11 crystals of four elements. Looking for a minimum direct gap of 1.20 eV (within 0.06 eV). One calculation per candidate, HSE06@PBE in GPAW 26.7.0. Geometry came from an earlier relaxation with rev-vdW-DF2, not with the method used here. Known mean atomic mass for each candidate:

```
candidate,mean atomic mass (u)
Pb4TeSeS2 (Pm),137.44
BePbSeS (P3m1),81.81
GeBi3SbS7 (P3m1),87.15
CdSnP2S6 (R-3),48.54
Sn4TeSeS2 (Pm),93.19
CdMoTeO6 (P-42_1m),47.99
CdSnTeSe (Pmn2_1),109.42
SnPb7Se6S2 (Pm),131.69
ZnGeSeS (P-6m2),62.26
Ge2BiSbS5 (P3m1),70.70
Mg2CdSn5Se8 (Pm),86.65
```

Among crystals of four elements, earlier results link a higher mean atomic mass to a smaller minimum direct gap in most cases. The choice follows this. First calculation, GeBi3SbS7: 0.97 eV. Under target, so lower mean atomic mass next. Candidate Mg2CdSn5Se8, mean atomic mass 86.65 u. Result: 1.19 eV. So this crystal meets the target of 1.20 eV. Search finished after two runs.